The question is at which pressure the lattice parameter b of Si (Cmcm) reaches 10.511 Å, within 0.010 Å. Calculations with PET-MAD-S 1.6 in UPET 0.3.1 answer it. Calculations can be performed at 0, 2, 4, 6 and 8 GPa and at no other setting.

At 4 GPa, the first run gives 10.606 Å.

The last result was too high. It follows from physics that pressure usually shortens the lattice parameters. The search accordingly proceeds to 6 GPa. The run gives 10.554 Å.

By a straight line through the last two points, the target lies near 7.7 GPa. 8 GPa is the nearest setting available. It yields 10.510 Å.

The condition is fulfilled. No further runs are needed.